## Matching a wanted change in volume per atom across point defects in crystals that contain cadmium

Among 10 point defects in crystals that contain cadmium, we look for one with a change in volume per atom of 2.67 %, to within 0.10 %. Candidates are calculated one after another with PET-OMAD-S+D3(BJ) in UPET. The distance to the site's neighbours of every candidate is already known from earlier calculations. The table lists these values.

| candidate | crystal structure | defect | mean distance to neighbours (Å) |
|---|---|---|---|
| ZnCdSeS | R3m | I-doped, cell of 28 atoms | 2.810 |
| Sc2CdO4 | R3m | In-doped, cell of 28 atoms | 2.089 |
| ZnCd3Se4 | P-43m | In-doped, cell of 32 atoms | 2.596 |
| CdMoTeO6 | P-42_1m | Zn-doped, cell of 36 atoms | 2.003 |
| ZnCdTe2 | P-4m2 | 12.5% Ag | 2.696 |
| CdZnS2 | P-4m2 | 25% In | 2.522 |
| Mg2ZnCdO4 | Amm2 | Ga-doped, cell of 32 atoms | 1.869 |
| MgCdHg2Se4 | Pmm2 | Bi-doped, cell of 32 atoms | 2.762 |
| Zn4Cd8Te4Se5S3 | P1 | 6.25% Au | 2.654 |
| ZnCd2HgSe3S | Pm | Sb-doped, cell of 32 atoms | 2.646 |

Among point defects in crystals that contain cadmium, a larger distance to the site's neighbours mostly goes with a larger change in volume per atom, as earlier results show. The search uses this to pick candidates.

First comes Ga-doped Mg2ZnCdO4, whose change in volume per atom is −1.85 %.

The result is too low. With a larger distance to the site's neighbours of 2.810 Å, I-doped ZnCdSeS is next and gives 2.72 %.

This crystal is the one sought, and the search ends.